At what pressure does the band gap of K2TeCl6 (Fm-3m) come to 2.144 eV, within 0.020 eV? Calculations with PBEsol in Quantum ESPRESSO 7.5 answer this. The computed data cover only the settings 0, 1, 2 and 4 GPa.

A first calculation at 0 GPa yields 2.361 eV.

A value above the target at the outermost setting leaves settings on one side only. The next, 2 GPa, yields 2.139 eV. As this lies within the tolerance, no further runs are needed. The search took two runs.